To find out at which biaxial strain in the (001) plane the mean nearest-neighbour distance of Si5GeN8 (I-4) equals 1.7456 Å to within 0.0020 Å, a series of PBE calculations was run in VASP. Only the settings -3, -1.5, 0, +1.5 and +3 % were available for the runs.

The search begins at 0 %, where the result is 1.7581 Å. Physics gives a clear hint here: stretching a crystal usually moves its atoms apart. With the value too high, the next setting to try was -3 %, and it produced 1.7411 Å. The target lies between the results at -3 % and 0 %, so the next run was made at -1.5 %, between the two, and it gives 1.7491 Å. Neither -3 % nor -1.5 % meets the tolerance, although the target of 1.7456 Å lies between their results and the two settings are neighbours. The closest result is 1.7491 Å, from -1.5 %. Drawing a straight line between both results gives about -2.2 % for the target.